## Matching a target density within crystals that contain phosphorus

Aim: find which of 14 crystals that contain phosphorus has a density of 3.9 g/cm³, within 0.1 g/cm³. The density is calculated with PBEsol in Quantum ESPRESSO 7.5, one candidate at a time. Known mean atomic mass of the candidates:

<table>
<tr><th>candidate</th><th>mean atomic mass (u)</th></tr>
<tr><td>Ca12Bi2Sb3PO3 (Fmm2)</td><td>63.96</td></tr>
<tr><td>LiMnPO4 (P-42_1m)</td><td>22.41</td></tr>
<tr><td>In4AsP3 (P-4m2)</td><td>78.39</td></tr>
<tr><td>Al2In3P5 (R3m)</td><td>55.33</td></tr>
<tr><td>Ga4AsP3 (Amm2)</td><td>55.84</td></tr>
<tr><td>Al4GaP5 (Imm2)</td><td>33.25</td></tr>
<tr><td>LaRu2P2 (I4/mmm)</td><td>80.60</td></tr>
<tr><td>Ca2PH (P3m1)</td><td>28.03</td></tr>
<tr><td>VIn2PO8 (Amm2)</td><td>36.63</td></tr>
<tr><td>B4PN3 (P-43m)</td><td>14.53</td></tr>
<tr><td>GaInAsP (Pmm2)</td><td>72.61</td></tr>
<tr><td>NaPF6 (R-3)</td><td>20.99</td></tr>
<tr><td>Ca2SnPCl3 (P4/mmm)</td><td>48.03</td></tr>
<tr><td>AlGa3As3P (R3m)</td><td>61.49</td></tr>
</table>

Guide for the search: in earlier results for crystals that contain phosphorus, the density is mostly higher where the mean atomic mass is higher.

Start with AlGa3As3P. The run gives 4.6 g/cm³.

Above the target. Next candidate: Ca2SnPCl3, with a lower mean atomic mass of 48.03 u. Result: 3.1 g/cm³.

A straight line through the last two results puts the target at a mean atomic mass of about 55.21 u. Closest among those left is Al2In3P5 (55.33 u), which gives 3.9 g/cm³.

The candidate Al2In3P5 gives 3.9 g/cm³, which meets the target of 3.9 g/cm³. The search used three runs.